The question is which of 10 crystals of space group Pmmm that contain oxygen has a band gap of 3.897 eV, within 0.100 eV. I calculated the band gap for one candidate at a time, with PBEsol in CP2K 2026.2. The crystal structures had been relaxed beforehand with r2SCAN, a different method from the one used here. This table lists the known mean atomic mass of every candidate.

\begin{tabular}{lr}
\hline
candidate & mean atomic mass (u) \\
\hline
HfTa2NbO8 & 63.44 \\
GeSn3O8 & 46.40 \\
HfWO4 & 71.05 \\
ZrHf3O8 & 62.89 \\
TaNbO4 & 56.31 \\
Zr3SiO8 & 35.81 \\
HfNb3O8 & 48.77 \\
TaWO4 & 71.46 \\
Si3GeO8 & 23.74 \\
ZrHfTi2O8 & 41.12 \\
\hline
\end{tabular}

Earlier results for crystals of space group Pmmm that contain oxygen show that those with a higher mean atomic mass mostly have a smaller band gap. I used that to choose among the candidates. The first candidate is HfTa2NbO8. Its band gap comes out as 0.000 eV. This falls short. Si3GeO8 has a lower mean atomic mass, 23.74 u, so I tried it next. It gives 3.831 eV. So this is the crystal that meets 3.897 eV.